## On the minimum direct gap of crystals that contain zinc and the search for a target value

A crystal with a minimum direct gap of 6.50 eV within 0.20 eV is sought among 13 crystals that contain zinc. The calculations, performed one candidate at a time, employ PBE0@PBE in GPAW. The crystal structures entering these calculations had been optimized with PBEsol.

For every candidate, the mean atomic mass is available beforehand and is summarized in the table.

| candidate | structure | mean atomic mass (u) |
|---|---|---|
| MgZn2Te2Se | Imm2 | 81.54 |
| Mg3ZnO4 | Pm-3m | 25.29 |
| MgZnTe2 | Cm | 86.22 |
| CdZnS2 | P6_3mc | 60.48 |
| Nb2ZnCdS7 | C2 | 53.46 |
| Mg5ZnO6 | C2/m | 23.57 |
| MgZn5Te6 | P3m1 | 93.07 |
| MgZn8CdO10 | P3m1 | 40.99 |
| ZnCd2F6 | P-3m1 | 44.91 |
| ZnCd2HgS4 | P-4m2 | 77.38 |
| MgZnSe2 | Cm | 61.91 |
| KLiZnS2 | I-4m2 | 35.11 |
| ZnCd3Te4 | P3m1 | 114.13 |

Earlier results for crystals that contain zinc show that those with a higher mean atomic mass mostly have a smaller minimum direct gap. This tendency guides the choice of candidates. The search starts with CdZnS2, which gives 3.17 eV. The result being too low, the search proceeds to Mg5ZnO6, whose mean atomic mass of 23.57 u is lower. It returns 6.48 eV. This crystal is therefore the one sought, and the search ends after two runs.